At what biaxial strain in the (0001) plane does the density of In2CuSnO6 (P-6m2) reach 6.427 g/cm³, within 0.010 g/cm³? We answer this with PBE calculations in VASP 6.6.1. We can carry out calculations at -1.6, -0.8, 0, +0.8 and +1.6 %, and at no other settings.

At 0 % the result is 6.474 g/cm³.

So far the result is too high, and stretching a crystal usually lowers its density. That points to +1.6 %, which gives 6.376 g/cm³.

Drawing a straight line through the last two results suggests about +0.77 %. The nearest setting we can use is +0.8 %, giving 6.427 g/cm³.

That is within the tolerance of the target, so the search stops here.